There are 13 crystals that contain chlorine to choose from. We look for one with a density of 2.516 g/cm³, within 0.200 g/cm³. The density is calculated with r2SCAN in the unnamed code, one candidate at a time.

The following table gives the known mean atomic mass of every candidate.

```
candidate         structure  mean atomic mass (u)
NaCl              NiAs type                 29.22
KCl                  I4/mmm                 37.27
Cs3Tl2Cl9              R-3c                 80.47
AgCl               P6_3/mmc                 71.66
NaCl              rock salt                 29.22
NaSnCl3    cubic perovskite                 49.61
BiClO                P4/nmm                 86.81
AsHCl                P4/nmm                 37.13
SrCaCl3                P4mm                 46.81
HfPdCl3    cubic perovskite                 78.25
KZnCl3     cubic perovskite                 42.17
BaHCl                P4/nmm                 57.93
NaCl               P6_3/mmc                 29.22
```

Earlier results for crystals that contain chlorine show a trend. Those with a higher mean atomic mass mostly have a higher density. We use this to choose the next candidate.

AgCl is calculated first. Its density is 4.701 g/cm³.

We are above the target. Next is SrCaCl3, with a lower mean atomic mass of 46.81 u. Its result is 2.424 g/cm³.

This crystal meets the tolerance. The search ends after two runs.